Searching single layers for a target ionisation energy

The task is to find which of 9 single layers has an ionisation energy of 8.03 eV, within 0.09 eV. The ionisation energy is calculated for one candidate at a time, with PW91 in GPAW 26.7.0. Each candidate already has a calculated band gap. The values are as follows.

| candidate | band gap (eV) |
|---|---|
| W3MoSe8 | 1.5 |
| W3MoO8 | 1.2 |
| W3MoS8 | 1.7 |
| PtSe2 | 1.3 |
| PtO2 | 1.7 |
| MgCdCl4 | 4.2 |
| W3MoTe8 | 1.1 |
| GeTe | 0.9 |
| CdI2 | 2.5 |

Earlier results for single layers show a trend. Those with a larger band gap mostly have a higher ionisation energy. This guides the choice. The rule applies only to single layers.

The search starts with PtO2. The result is 7.02 eV. This lies below the target. The search moves to a larger band gap. The candidate is CdI2 (2.5 eV), and it gives 6.45 eV. For CdI2, the value went the wrong way. The rule of thumb failed here. The band gap alone does not decide. The search continues. We are below the target, so the next crystal should have a larger band gap. MgCdCl4 fits, with 4.2 eV, and gives 8.01 eV. This is the crystal sought. The search is complete.